## Which of the films that contain gallium has the wanted ionisation energy

Among 17 films that contain gallium, we look for one that reaches an ionisation energy of 5.9 eV, within 0.1 eV, calculating each candidate with r2SCAN in VASP.

Earlier calculations provide the following values of the band gap for the candidates.

\begin{tabular}{lrrr}
\hline
candidate & crystal structure & film & band gap (eV) \\
\hline
AlGa4Sb2As3(11-20) & R3m & 4.1 Å & 1.7 \\
ScGaO3(001) & Pnma & 5.0 Å & 3.4 \\
GaN(110) & zinc blende & 8.0 Å & 1.9 \\
GaIn2Sb3(100) & Imm2 & 4.5 Å & 1.2 \\
GaIn2SbAs2(010) & Cm & 6.4 Å & 0.6 \\
Ga5As2P3(100) & C2 & 13.1 Å & 1.3 \\
Ga3InSb2As2(11-20) & P3m1 & 6.4 Å & 0.7 \\
GaInAs2(100) & Pmn2\_1 & 16.5 Å & 1.0 \\
AlGa5N6(10-10) & P31m & 14.3 Å & 2.5 \\
ScGaCu2O4(11-20) & P-3m1 & 4.6 Å & 1.1 \\
AlGa2N3(100) & Imm2 & 6.3 Å & 2.3 \\
Al3Ga2Sb5(11-20) & R3m & 8.7 Å & 0.9 \\
GaCuO2(11-20) & R-3m & 5.9 Å & 1.0 \\
InGaZnO4(11-20) & R3m & 6.6 Å & 2.1 \\
Al3Ga2As5(11-20) & R3m & 6.0 Å & 0.6 \\
AlGaIn3P5(11-20) & R3m & 8.1 Å & 1.7 \\
GaAlN2(010) & Cm & 4.7 Å & 2.0 \\
\hline
\end{tabular}

To choose among the candidates, the search uses what earlier results show for films that contain gallium, namely that a larger band gap mostly comes with a higher ionisation energy.

The first candidate, Ga5As2P3(100), gives 5.0 eV.

A larger band gap should raise the value, so we try AlGa5N6(10-10) (2.5 eV) and find 6.1 eV.

A linear estimate gives a band gap of about 2.3 eV. AlGa2N3(100) comes nearest among the remaining candidates, with 2.3 eV, and its result is 5.9 eV.

That matches the target of 5.9 eV, and the search stops after three runs.